## Determination of the biaxial strain in the (010) plane at which Zr3HfO8 (Amm2) attains a specified volume per atom

At what biaxial strain in the (010) plane does the volume per atom of Zr3HfO8 (Amm2) reach 11.02 Å³, within 0.01 Å³? Calculations with PBEsol in VASP 6.6.1 are used to answer this. Results can be obtained at -1, -0.5, 0, +0.5 and +1 % and at no other setting.

The first calculation, at +1 %, yields 11.15 Å³. The value so far is too high. Since stretching a crystal usually gives it more volume, the next setting is 0 %, which gives 11.02 Å³. This falls within the tolerance of the target, so the search ends.